This section searches for the biaxial strain in the (0001) plane at which MnSnO3 (R3c) has a volume per atom of 12.20 Å³, within 0.02 Å³. The runs use SevenNet-l3i5 in SevenNet. No values are stored for settings other than -2, -1, 0, +1 and +2 %.

At 0 %, the starting run gives 12.33 Å³.

The value so far is too high. Since stretching a crystal usually gives it more volume, the next run uses −1 %, which gives 12.21 Å³. This is within the tolerance, so the search ends here.